The aim is to find the pressure at which TaSbO5 (I4mm) has a volume per atom of 18.246 Å³, to within 0.070 Å³. Runs are made with PBEsol in GPAW 26.7.0. The available settings are 0, 2.5, 5 and 7.5 GPa. Runs at other values are not possible.

Run 1 is at 0 GPa. It gives 18.413 Å³. Current value: too high. Because pressure lowers the volume per atom, the search moves toward 5 GPa. Result: 17.696 Å³.

Between 0 GPa and 5 GPa the value passes the target, so the next setting is 2.5 GPa. The result is 18.044 Å³. The search ends without a match. The target 18.246 Å³ lies between the results for 0 GPa and 2.5 GPa, which are neighbouring settings, but neither result is within the tolerance. The closer one is 0 GPa, with 18.413 Å³. A straight line between the two results reaches the target at about 1.1 GPa.